A minimum direct gap to order: picking from crystals that contain niobium

Among 9 crystals that contain niobium, we look for one whose minimum direct gap is 1.898 eV, give or take 0.100 eV, using PBE0@PBE in GPAW 26.7.0 to calculate one candidate after another. These calculations start from structures that had already been relaxed with PBE.

We already have the mean atomic mass of each crystal, as listed here.

| candidate | structure | mean atomic mass (u) |
|---|---|---|
| Nb2Pd3Se8 | Pbam | 87.4 |
| YNbO4 | P-4m2 | 41.0 |
| Ba3CaNb2O9 | P6_3/mmc | 52.1 |
| NbAsO5 | P4/nmm | 35.4 |
| NaNbO3 | Amm2 | 32.8 |
| TaNbO5 | C2/m | 50.6 |
| NbBrO2 | P4/mmm | 51.2 |
| NaLiNbPS6 | R3 | 34.6 |
| Nb2Pd3S8 | Pbam | 58.6 |

The search is guided by earlier results for crystals that contain niobium, in which a higher mean atomic mass usually came with a smaller minimum direct gap.

For NaLiNbPS6, the first candidate, the result is 2.616 eV.

The result is too high. Aiming lower, we pick a candidate with a higher mean atomic mass, namely YNbO4 with 41.0 u, and obtain 4.720 eV.

With YNbO4, the result drifts away from the target instead of toward it, so factors besides mean atomic mass play a part. The search moves on. Since the result is too high, the search turns to Nb2Pd3S8, whose mean atomic mass is higher at 58.6 u. Its result is 2.186 eV.

The value is above the target, so the next choice is Nb2Pd3Se8, with a higher mean atomic mass of 87.4 u, and it gives 1.855 eV.

The value lies within the tolerance, which makes this crystal the answer to the search.